## Adjustment of pressure to reach a set mean nearest-neighbour distance for Al2BN3 (P3m1)

Calculations with PET-OMat-S in UPET 0.3.1 were used to find at which pressure the mean nearest-neighbour distance of Al2BN3 (P3m1) came to 1.7167 Å, within 0.0008 Å. The runs were restricted to the following settings: 0, 2, 4, 6 and 8 GPa.

Starting at 2 GPa, the calculation returned 1.7236 Å. It was known that pressure usually brings the atoms closer together. As the value was too high, 4 GPa was chosen next, and it gave 1.7192 Å. The straight line through the two most recent results crossed the target near 5.1 GPa. At 6 GPa, the nearest available setting, the result was 1.7150 Å. No setting met the tolerance. The target of 1.7167 Å fell between the results for the neighbouring settings 4 GPa and 6 GPa, yet both missed it. 6 GPa came closest, at 1.7150 Å. Linear interpolation between the two placed the target at about 5.2 GPa.